The question is which of 16 crystals that contain nitrogen has an estimated Vickers hardness of 18.25 GPa, to within 0.50 GPa. The estimated Vickers hardness is calculated for one candidate at a time with the unnamed code at the r2SCAN level. Earlier calculations give the bulk modulus of each candidate, as listed in the table below.

\begin{tabular}{lrr}
\hline
candidate & structure & bulk modulus (GPa) \\
\hline
AlGaIn4N6 & P3m1 & 155.28 \\
AlGa3In2N6 & P3m1 & 173.37 \\
Ge3N4 & P6\_3/m & 199.01 \\
Si3Ge3N8 & C2 & 242.20 \\
Ge2SnN4 & I-42d & 162.94 \\
In3AsPN & P3m1 & 73.77 \\
GaAlN2 & P3m1 & 204.51 \\
GaN & wurtzite & 196.98 \\
InN & wurtzite & 139.56 \\
Al5AsN4 & I-4 & 166.81 \\
B4PN3 & P-43m & 290.59 \\
AlGa2N3 & I-4m2 & 201.45 \\
GaIn5N6 & Pmm2 & 145.45 \\
Al3InN4 & P-43m & 190.51 \\
AlGaInN3 & Cm & 179.66 \\
Ga6PN5 & P31m & 167.70 \\
\hline
\end{tabular}

Among crystals that contain nitrogen, a higher bulk modulus has generally gone together with a higher estimated Vickers hardness in earlier results. The search makes use of this.

Starting with GaN, one obtains an estimated Vickers hardness of 17.26 GPa.

The next candidate, AlGa2N3, has a higher bulk modulus, namely 201.45 GPa, since the last result was too low. Its value is 17.86 GPa.

The target of 18.25 GPa is matched to within the tolerance, and the search among the crystals stops here.